# Searching films that contain tellurium for a target ionisation energy

This page follows a search among 13 films that contain tellurium for an ionisation energy of 5.29 eV, within 0.10 eV. Each candidate gets its own r2SCAN calculation in the unnamed plane-wave code. The following table gives the band gap of the candidates, taken from earlier calculations.

```json
[
  {"candidate": "GaBiTeO6(11-20)", "crystal structure": "P312", "film": "7.8 Å", "band gap (eV)": 2.46},
  {"candidate": "AlGaTeO6(100)", "crystal structure": "P-42_1m", "film": "4.6 Å", "band gap (eV)": 2.62},
  {"candidate": "TeO2(100)", "crystal structure": "P4_12_12", "film": "9.7 Å", "band gap (eV)": 3.34},
  {"candidate": "ZnHgTeSe(11-20)", "crystal structure": "P3m1", "film": "8.5 Å", "band gap (eV)": 1.52},
  {"candidate": "Mg2Zn4Te3S3(010)", "crystal structure": "Cm", "film": "6.2 Å", "band gap (eV)": 2.87},
  {"candidate": "Zn4HgTe2Se3(11-20)", "crystal structure": "R3m", "film": "4.2 Å", "band gap (eV)": 2.49},
  {"candidate": "Zn5Te3S2(11-20)", "crystal structure": "R3m", "film": "8.2 Å", "band gap (eV)": 2.30},
  {"candidate": "HgZnTe2(110)", "crystal structure": "I-42d", "film": "11.1 Å", "band gap (eV)": 1.31},
  {"candidate": "HgTe(110)", "crystal structure": "zinc blende", "film": "9.2 Å", "band gap (eV)": 0.98},
  {"candidate": "GeSn4Te4Se(11-20)", "crystal structure": "R3m", "film": "8.7 Å", "band gap (eV)": 0.86},
  {"candidate": "Ag2HgSiTe4(100)", "crystal structure": "I-42m", "film": "9.4 Å", "band gap (eV)": 0.46},
  {"candidate": "ZnCdTe2(010)", "crystal structure": "Cm", "film": "11.1 Å", "band gap (eV)": 1.92},
  {"candidate": "Sn2Te5(010)", "crystal structure": "C2/m", "film": "10.7 Å", "band gap (eV)": 0.52}
]
```

The choice of candidates follows earlier results for films that contain tellurium, in which those with a larger band gap mostly show a higher ionisation energy.

The first candidate is GaBiTeO6(11-20), and its ionisation energy comes out as 7.31 eV. We need a lower result, so we take Sn2Te5(010), with a smaller band gap of 0.52 eV. The calculation gives 4.69 eV. A straight line through the last two results puts the target at a band gap of about 0.96 eV. Of the crystals left, HgTe(110) comes nearest, with 0.98 eV. It gives 5.13 eV. From the last two points, a straight line gave about 1.15 eV for the band gap at the target. HgZnTe2(110), with 1.31 eV, was nearest among those left and gave 5.25 eV. So this crystal is the one we look for, found after four runs.